At which biaxial strain in the (001) plane does the minimum direct gap of GeSnO3 (C2/m) come to 1.316 eV, within 0.009 eV? I tried to answer this with r2SCAN+D3(BJ) calculations in VASP. I could only run the calculations at -1.5, -0.75, 0, +0.75 and +1.5 %, so the answer has to come from those settings.

I started at 0 % and got 1.225 eV.

Since the value is too low and one run cannot show the direction, I added a run at +0.75 %. It gives 1.294 eV.

That step went the right way but not far enough, so I went further, to +1.5 %. It gives 1.341 eV.

The search finishes without a match. The target of 1.316 eV falls between the results for the neighbouring settings +0.75 % and +1.5 %, yet both miss it by more than the tolerance. I would pick +0.75 %, at 1.294 eV, as the closest, and a straight line between the two results crosses the target at roughly +1.10 %.